The volume per atom across crystals that contain arsenic: finding a match

In this exercise we look among 9 crystals that contain arsenic for one with a volume per atom of 27.8 Å³, within 0.5 Å³. The volume per atom is calculated for one candidate at a time with PBE in VASP. We can use the mean atomic mass, which is already known for all candidates, and which the table below lists.

\begin{tabular}{lr}
\hline
candidate & mean atomic mass (u) \\
\hline
Sb2As2C (P6\_3/mmc) & 81 \\
ScAs3 (Cu3Au type) & 67 \\
ZrB3As4 (Im-3m) & 53 \\
GaIn3As2 (P6/mmm) & 94 \\
GaAs (rock salt) & 72 \\
Y2AsN (P4/mmm) & 67 \\
Si2As3 (R-3c) & 56 \\
Al3BAs2 (P-3m1) & 40 \\
AlIn3As4 (P-4m2) & 84 \\
\hline
\end{tabular}

The choice of candidates is guided by earlier results for crystals that contain arsenic, in which a higher mean atomic mass mostly comes with a larger volume per atom.

We start with GaAs, whose volume per atom comes out as 19.7 Å³. The result lies below the target. Following the rule of thumb, we pick a crystal whose mean atomic mass is higher, namely AlIn3As4 (84 u), and obtain 28.0 Å³. This matches the target of 27.8 Å³, so the search stops after two runs.